At which pressure does the change in volume per atom of Ta3Ni2Si (Fd-3m) reach -3.17 %, within 0.10 %? We answer this with MACE-MPA-0 calculations in MACE. Settings available for runs: 2.5, 5, 7.5 and 10 GPa. Intermediate values are not covered.

At 10 GPa, the calculation gives -4.08 %. Since the first run already sat at the end of the range and fell short of the target, only settings on one side are left. Next is 5 GPa: -2.13 %. A linear estimate from the last two points puts the target near 7.7 GPa. We run at 7.5 GPa, the closest setting, and get -3.12 %. This meets the target of -3.17 % within tolerance, and the search ends after three runs in total.

The runs discussed on this page are summarised in the table below, in the order they were made.

| pressure (GPa) | change in volume (%) |
|---|---|
| 10 | -4.08 |
| 5 | -2.13 |
| 7.5 | -3.12 |